I want to find which of 11 crystals of three elements has a minimum direct gap of 0.6 eV, within 0.1 eV. I calculate the minimum direct gap one candidate at a time with PBE in FLEUR. The crystal structures were relaxed beforehand with PBEsol, not with the method used here. The candidates and their mean atomic masses, which are already known:

```
candidate,mean atomic mass (u)
Mg4Te3Se (P-4m2),69.9
Si3PbC4 (P3m1),42.4
LiTaO3 (R3c),47.2
Li2TiO3 (Immm),18.3
TiGeO3 (cubic perovskite),33.7
Pb2SeS (R-3m),131.4
LaNbO4 (P-4m2),49.3
Al2InN3 (P-3m1),35.1
GaAl3N4 (P3m1),25.8
TlBiS2 (R-3m),119.4
Ag3Br2Cl (P-6m2),86.5
```

Earlier results for crystals of three elements show that those with a higher mean atomic mass mostly have a smaller minimum direct gap. I use this to guide the choice.

My first calculation is for TiGeO3. The result is 2.2 eV.

That is too high, so I take a crystal with a higher mean atomic mass: Ag3Br2Cl, with 86.5 u. It gives 0.8 eV.

Too high, so I move to a higher mean atomic mass and pick TlBiS2 (119.4 u). The result is 0.3 eV.

This entry ends the search. Judging by the computed values and the rule I followed, the target crystal would need a mean atomic mass from 86.5 u to 119.4 u. I could not find an untried candidate within those bounds. Of all results, Ag3Br2Cl's 0.8 eV was the closest.